The task was to find the strain along [1-100] under uniaxial stress that brought the volume per atom of AlIn3O6 (R3) to 11.54 Å³, within 0.01 Å³. Calculations were done with PBEsol in VASP. The available runs covered -0.75, 0, +0.75 and +1.5 % and no other settings.

The search began at 0 %, with a result of 11.57 Å³. The value was too high. Since stretching a crystal usually gives it more volume, the next run used -0.75 %, which gave 11.54 Å³. This was within the tolerance, and the search ended after two runs.